Let's search 10 crystals of space group P-3m1 for one whose density comes to 7.55 g/cm³, within 0.20 g/cm³, calculating one candidate at a time with PBEsol in VASP.

For every candidate, we already know the mean atomic mass, listed here:

<table>
<tr><th>candidate</th><th>mean atomic mass (u)</th></tr>
<tr><td>PdPtTe2</td><td>139.18</td></tr>
<tr><td>LaGa2BiO6</td><td>58.33</td></tr>
<tr><td>IrRu6</td><td>114.09</td></tr>
<tr><td>MnCr2P3</td><td>41.98</td></tr>
<tr><td>Ti2TaC2N</td><td>52.45</td></tr>
<tr><td>Ba3Ta2SnO9</td><td>69.11</td></tr>
<tr><td>MgAl2C2</td><td>20.46</td></tr>
<tr><td>CdPb2Te2S</td><td>135.68</td></tr>
<tr><td>BaHg2P2</td><td>120.09</td></tr>
<tr><td>Mn9Cu3CN2</td><td>48.34</td></tr>
</table>

We can lean on earlier results here. For crystals of space group P-3m1, a higher mean atomic mass mostly comes with a higher density. The search opens with MnCr2P3, with a density of 5.86 g/cm³. Below the target. Next is LaGa2BiO6, whose mean atomic mass is higher at 58.33 u, giving 7.06 g/cm³. A straight line through the last two results puts the target at a mean atomic mass of about 65.01 u. Of the candidates left, Ba3Ta2SnO9 is nearest, at 69.11 u, and gives 7.49 g/cm³. So this is the crystal we were looking for.